**Search among crystals with the zinc-blende structure that contain phosphorus by density**

Sought is the one among 8 crystals with the zinc-blende structure that contain phosphorus whose density equals 4.5 g/cm³ within 0.1 g/cm³. Each candidate is calculated in turn with PBE using VASP. The following table lists the known mean atomic mass of every candidate.

| candidate | mean atomic mass (u) |
|---|---|
| YP | 59.9 |
| CuP | 47.3 |
| BP | 20.9 |
| SbP | 76.4 |
| NbP | 61.9 |
| CdP | 71.7 |
| BiP | 120.0 |
| AlP | 29.0 |

Among crystals with the zinc-blende structure that contain phosphorus, a higher mean atomic mass has mostly gone with a higher density in earlier results, and the search uses this as a guide.

First comes AlP, whose density comes out as 2.3 g/cm³.

With the value below the target, CdP is tried next for its higher mean atomic mass of 71.7 u. The result is 4.6 g/cm³.

The target of 4.5 g/cm³ is met within the tolerance by this crystal, and no further candidates are needed.